## Which pressure gives Li2O (antifluorite) the minimum direct gap we want

At what pressure does the minimum direct gap of Li2O (antifluorite) come to 7.420 eV, to within 0.030 eV? I looked for it with HSE06, run in Quantum ESPRESSO. The structures were not relaxed with the method used here. That step was done with PBEsol. Any run would have to use one of 0, 2, 4 and 8 GPa.

I started at 0 GPa. That gives 7.058 eV. My first run sat at the very end of the available settings. Its value came out too low. So the search can only move in one direction. I ran 4 GPa next. The result is 7.425 eV. This one is within the tolerance. The search is finished. By interpolation between the runs, 7.420 eV falls at about 3.95 GPa.